Using r2SCAN in the unnamed code, I search for the biaxial strain in the (010) plane that gives CuSn4 (Ccce) a mean nearest-neighbour distance of 2.7934 Å, with a tolerance of 0.0020 Å. Runs are possible at -1.5, 0, +1.5 and +3 %, and at no settings outside this list.

Starting at 0 %, I get 2.7751 Å.

So far the result has been too low. Stretching a crystal usually moves its atoms apart, which is why I chose +3 % for the next run. The result was 2.8034 Å.

From the last two runs, a linear estimate gives roughly +1.9 %. I use +1.5 %, as close as the settings allow, and get 2.7943 Å.

So the answer is +1.5 %, with 2.7943 Å, found in three runs.

The following table gives the complete sequence of runs, in the order I ran them.

```
strain (%),mean nearest-neighbour distance (Å)
0,2.7751
3,2.8034
1.5,2.7943
```